# Search among crystals that contain oxygen for a target maximum zone-centre phonon frequency without LO shift

Which of 10 crystals that contain oxygen has a maximum zone-centre phonon frequency without LO shift of 663.1 cm⁻¹, within 30.0 cm⁻¹? The maximum zone-centre phonon frequency without LO shift is calculated with PBE in Quantum ESPRESSO, one candidate at a time.

Earlier calculations give the mean nearest-neighbour distance for each candidate, as listed below.

```
candidate            mean nearest-neighbour distance (Å)
KAgO (half-Heusler)                                2.654
BaTi2PbO6 (I4mm)                                   2.021
Bi2SeO2 (I4/mmm)                                   2.541
Li2TaNbO6 (P4/mmm)                                 2.132
Ba2YBiO6 (Fm-3m)                                   2.320
InBO3 (R-3c)                                       1.547
TiGeO3 (P4mm)                                      1.916
MgZnO2 (P3m1)                                      1.995
KNO3 (R3m)                                         1.582
AlCuO2 (P6_3/mmc)                                  1.894
```

Earlier results for crystals that contain oxygen show that those with a larger mean nearest-neighbour distance mostly have a lower maximum zone-centre phonon frequency without LO shift, and this guides the choice. Starting with InBO3, the maximum zone-centre phonon frequency without LO shift comes out as 1197.7 cm⁻¹. Li2TaNbO6 follows, as its mean nearest-neighbour distance of 2.132 Å is larger and the last result was too high. The result is 888.4 cm⁻¹. Using a straight line through the last two results, the target mean nearest-neighbour distance is about 2.558 Å. Among the remaining candidates Bi2SeO2 is closest, at 2.541 Å, and yields 417.0 cm⁻¹. A straight line through the last two results puts the target at a mean nearest-neighbour distance of about 2.327 Å. Of those left, Ba2YBiO6 comes nearest (2.320 Å), and it gives 677.9 cm⁻¹. The search is complete, since this crystal's result is within the tolerance.